At which thickness of a film with (100) faces does the band gap of GeO2 (rutile) come to 1.9 eV? The tolerance is 0.1 eV. To answer this, I ran PBEsol calculations in CP2K. The set of possible settings is 4.4, 6.6, 8.9 and 11.1 Å, and no others can be run.

The search begins at 8.9 Å. Here the result is 2.1 eV. The result is above the target. With only one run, the direction is not yet known. A second run at 4.4 Å gives 2.5 eV. The last step was in the wrong direction. The search turns around. The run at 11.1 Å gives 1.9 eV. This is within the tolerance. The search is complete.